### Screening crystals of space group P6_3mc for a target bulk modulus

We have 12 crystals of space group P6_3mc and want the one whose bulk modulus is 106.35 GPa, give or take 4.00 GPa. Each candidate is calculated separately with r2SCAN in the unnamed plane-wave code.

Earlier calculations give the following volumes per atom for the candidates:

| candidate | volume per atom (Å³) |
|---|---|
| Zn2CdS3 | 21.4 |
| TaSiC2 | 12.3 |
| ZnHgSe2 | 26.0 |
| HgS | 26.1 |
| NaHgP | 25.5 |
| MgAuSn | 22.3 |
| ZnO | 11.8 |
| Ga2InP3 | 22.0 |
| AlGaInSb3 | 31.1 |
| CaCdGeP2 | 23.3 |
| ZnS | 19.6 |
| CdO | 16.3 |

For crystals of space group P6_3mc, previous results suggest that the volume per atom and the bulk modulus tend to move in opposite directions. So a candidate with a larger volume per atom is likely to have a lower bulk modulus.

The first candidate is TaSiC2, and its bulk modulus comes out at 209.21 GPa. Too high. A larger volume per atom should help, so NaHgP is next, with a volume per atom of 25.5 Å³, and it gives 32.92 GPa. The linear estimate through the last two runs is a volume per atom near 20.0 Å³. The best match left is ZnS, with 19.6 Å³, giving 78.50 GPa. Drawing a straight line through the last two points, the target sits near a volume per atom of 16.0 Å³. The closest remaining crystal is CdO, at 16.3 Å³, which gives 107.90 GPa. So this crystal is the one, found after four runs.